### Lattice parameter b of RuO4 (C2/c) as a function of pressure

The pressure at which RuO4 (C2/c) attains a lattice parameter b of 4.0454 Å, within 0.0200 Å, is sought through calculations with rev-vdW-DF2 in VASP. The runs are restricted to 0, 2, 4 and 6 GPa.

At 0 GPa the result is 4.3926 Å. It is known that pressure usually shortens the lattice parameters. As the value obtained so far is too high, 4 GPa is chosen next and yields 4.1193 Å. By a straight line through the two latest runs, the target lies at about 5.1 GPa, so 6 GPa is next, giving 4.0504 Å. The result matches the target of 4.0454 Å within the tolerance, so the search ends after three runs.

A complete list of the runs, in the order made, follows.

| pressure (GPa) | b (Å) |
|---|---|
| 0 | 4.3926 |
| 4 | 4.1193 |
| 6 | 4.0504 |